### ZnCd4S5 (Cm): the share of S replaced by Se at which a target formation energy is reached

The formation energy of ZnCd4S5 (Cm) is to be brought to -0.577 eV/atom, within 0.004 eV/atom, by choice of the share of S replaced by Se. Runs at several settings are calculated with PBEsol in GPAW. The runs are restricted to 0, 20, 60, 80 and 100 %.

A first run at 20 % gives -0.649 eV/atom.

This lies below the target. To see which way to go, a second run is made at 0 %, which gives -0.671 eV/atom.

A straight line through the last two runs reaches the target at about 85 %. The nearest available setting, 80 %, gives -0.591 eV/atom.

About 94 % is obtained as a linear estimate from the last two runs. 100 % is the nearest setting available, and -0.580 eV/atom is found there.

Since the tolerance is satisfied, the search stops at this point, after four runs.